One candidate at a time, calculations with PBE in Quantum ESPRESSO 7.5 determine the density of states near the Fermi level until one of 10 crystals of space group P4/mmm that contain tellurium gives 0.488 states/eV per atom within 0.020 states/eV per atom. Earlier calculations give the volume per atom of each candidate, as the following table lists.

| candidate | volume per atom (Å³) |
|---|---|
| HgSnTeS | 27.5 |
| CdSnTeSe | 28.2 |
| TeSe | 27.6 |
| MnCrTe2 | 23.8 |
| SiTeH2 | 16.0 |
| ZnSnTeSe | 26.2 |
| CdSnTeS | 27.2 |
| Zr2TeN | 19.5 |
| CaOsTeO2 | 18.5 |
| CdPbTeS | 28.6 |

Among crystals of space group P4/mmm that contain tellurium, a larger volume per atom mostly goes with a lower density of states near the Fermi level, according to earlier results. The search uses this to choose candidates.

The search starts with CdSnTeS, whose density of states near the Fermi level comes out at 0.174 states/eV per atom.

Since the value lies below the target, the search picks Zr2TeN, whose volume per atom of 19.5 Å³ is smaller. It gives 0.759 states/eV per atom.

A straight line through the last two results reaches the target at a volume per atom near 23.1 Å³. Nearest among those left is MnCrTe2 (23.8 Å³), with a result of 0.492 states/eV per atom.

This matches the target of 0.488 states/eV per atom, and the search ends after three runs.